The task is to find the pressure at which the band gap of CsCl (rock salt) reaches 4.89 eV, within 0.04 eV. We answer it with PBE calculations in CP2K. Calculations are available only at 0, 1, 2, 3 and 4 GPa, so the answer has to be chosen from among these settings.

At 0 GPa, the first run gives a value of 4.77 eV.

We started at one end of the available settings, and the value there is too low. Only the settings on the opposite side can help, so the next run uses 1 GPa and yields 4.96 eV.

The search therefore stops without success. The results for 0 GPa and 1 GPa, two neighbouring settings, enclose 4.89 eV, but neither is within the tolerance. We report 1 GPa as the closest, with 4.96 eV, and note that a straight line between the two results reaches the target at about 0.6 GPa.